# Locating a desired surface energy among films with (110) faces

Which of 13 films with (110) faces has a surface energy of 2.392 J/m², within 0.080 J/m²? Candidates were calculated one after another with LDA in CP2K 2026.2.

As a starting point, the following table gives the mean nearest-neighbour distance of each candidate from earlier calculations.

| candidate | crystal structure | film | mean nearest-neighbour distance (Å) |
|---|---|---|---|
| ZnCo2Ge(110) | Heusler | 8.0 Å | 2.38 |
| ZrO2(110) | I4_1/amd | 7.1 Å | 1.98 |
| MgO(110) | zinc blende | 8.0 Å | 1.92 |
| TiN(110) | rock salt | 9.0 Å | 2.02 |
| BAs(110) | zinc blende | 6.8 Å | 2.00 |
| MgSc(110) | CsCl type | 7.6 Å | 3.01 |
| Al4Cu(110) | I4/mmm | 6.0 Å | 2.63 |
| AlAgSe2(110) | I-42d | 10.4 Å | 2.40 |
| TiSnS4(110) | Imma | 5.0 Å | 2.32 |
| InBi(110) | zinc blende | 11.8 Å | 2.86 |
| GaP(110) | zinc blende | 7.8 Å | 2.32 |
| ZrNiSn(110) | half-Heusler | 4.3 Å | 2.43 |
| AlN(110) | zinc blende | 6.2 Å | 1.80 |

Earlier results for films with (110) faces show that those with a larger mean nearest-neighbour distance mostly have a lower surface energy, and this trend guided the choice of candidates.

We began with TiSnS4(110), whose surface energy comes out as 0.481 J/m². The result falls short of the target. Moving to a smaller mean nearest-neighbour distance, we calculated MgO(110) (1.92 Å) and obtained 1.671 J/m². Being too low, the value calls for a smaller mean nearest-neighbour distance. For AlN(110), with 1.80 Å, the result is 2.597 J/m². With the results in hand and the search rule applied, the wanted crystal is expected to have a mean nearest-neighbour distance between 1.80 Å and 1.92 Å. Among the candidates not yet tried, none lies in that range, and the search therefore ends here. The closest value was found for AlN(110), namely 2.597 J/m².